This search uses MACE-MPA-0 in MACE 0.3.16 to find the pressure at which Pd4SiGe (Pmmn) reaches a lattice parameter c of 7.165 Å within 0.001 Å. Keep in mind that the search is limited to the settings 0, 2, 4 and 6 GPa, because runs can only be carried out at these.

We begin at 0 GPa and obtain 7.171 Å.

The result so far is too high. Since pressure usually shortens the lattice parameters, the next setting should lie on the side that corrects this, so we ran 2 GPa, which gave 7.167 Å.

We moved in the right direction but stopped short of the target. Going on to 4 GPa gives 7.162 Å.

The search ends without a setting that meets the target. The target of 7.165 Å lies between the results for 2 GPa and 4 GPa, which are neighbouring settings, but neither result is within the tolerance. The closer of the two is 2 GPa, with 7.167 Å. A straight line between the two results reaches the target at about 2.8 GPa.